At which biaxial strain in the (0001) plane does the volume per atom of Ti2AlCuO6 (R3) reach 9.628 Å³, within 0.010 Å³? To answer this I ran calculations with PBEsol in VASP 6.6.1. Runs are possible only at the following settings: -2.25, -1.5, -0.75 and 0 %.

A first run at 0 % gave a value of 9.719 Å³.

With the result too high, I relied on the fact that stretching a crystal usually gives it more volume. That points towards -1.5 %, which gave 9.550 Å³.

A linear estimate from the last two runs places the target at about -0.81 %. I ran the nearest available setting, -0.75 %, and obtained 9.633 Å³.

With this result the target is met within the tolerance, after three runs.

For completeness, the table below gives every run, in the order in which it was carried out.

| strain (%) | volume per atom (Å³) |
|---|---|
| 0 | 9.719 |
| -1.5 | 9.550 |
| -0.75 | 9.633 |